Which crystal to pick among crystals of space group Pmm2 for a target minimum optical phonon frequency

Among 11 crystals of space group Pmm2, the task is to find one with a minimum optical phonon frequency of 95 cm⁻¹, within 3 cm⁻¹. Candidates were run with MACE-MPA-0 in MACE 0.3.16, one by one. For reference, here is the bulk modulus of every candidate, taken from previous calculations.

```
candidate   bulk modulus (GPa)
AlGaSbAs                    56
Pd5Re3                     223
Ni12Sn3Sb                  165
NiCu2Ir                    172
BaSrZr2O6                  143
Ni3Pd3Sn2                  147
Ba2SrHf3O9                 159
Co3Rh                      210
TaCo8NiMo2                 231
LiZrNbCu                    87
Ta3Nb3In2                  115
```

Within crystals of space group Pmm2, the bulk modulus and the minimum optical phonon frequency have mostly risen together in earlier results: a higher bulk modulus, a higher minimum optical phonon frequency. That helps decide where to look. A first calculation for LiZrNbCu yields a minimum optical phonon frequency of 38 cm⁻¹. The result lies below the target. We therefore moved to a higher bulk modulus and tried NiCu2Ir (172 GPa), which gives 95 cm⁻¹. This crystal is the one we were looking for, so the search stops here.